For Ba2Ag2SeC (P-6m2), the aim is a density of 6.709 g/cm³, within 0.010 g/cm³, by adjusting the pressure. Each run is calculated with PBEsol in GPAW 26.7.0. Runs could be performed at 0, 0.5, 1 and 1.5 GPa and at no other settings.

The search starts at 0 GPa, which gives 6.642 g/cm³.
Since pressure raises the density and the present value is too low, 0.5 GPa is the natural next setting. It yields 6.709 g/cm³.
This lies within the tolerance, and the search ends after two runs.